Sought: a crystal among 13 crystals that contain molybdenum with a formation energy of -2.04 eV/atom, to within 0.02 eV/atom. Calculations use r2SCAN in the unnamed code, one candidate after another. The table gives the mean atomic mass, already known, for every candidate.

| candidate | structure | mean atomic mass (u) |
|---|---|---|
| WMoC2 | P-6m2 | 76 |
| MoO3 | P4/nmm | 36 |
| TaMo2 | P-3m1 | 124 |
| MoN | WC type | 55 |
| Ru3Mo | P-6m2 | 100 |
| WMoSi2Ge2 | Cmmm | 80 |
| Ta3WMo2 | Amm2 | 153 |
| Ta3Co7Mo3 | R3m | 96 |
| TiTaAlMo | P4mm | 88 |
| Ta3Mo2 | R-3m | 147 |
| HfTaMoC3 | Imm2 | 82 |
| VNi4Mo | Pmmm | 64 |
| Li5MoAsPN | Pmmm | 28 |

For crystals that contain molybdenum, earlier results show that the formation energy is mostly higher when the mean atomic mass is higher, so the next candidate is chosen with that in mind.

The first candidate is HfTaMoC3, and its formation energy comes out as -0.61 eV/atom. Since the value is too high, MoO3 follows, with its lower mean atomic mass of 36 u. The result is -2.04 eV/atom. This crystal meets the target within the tolerance, which ends the search.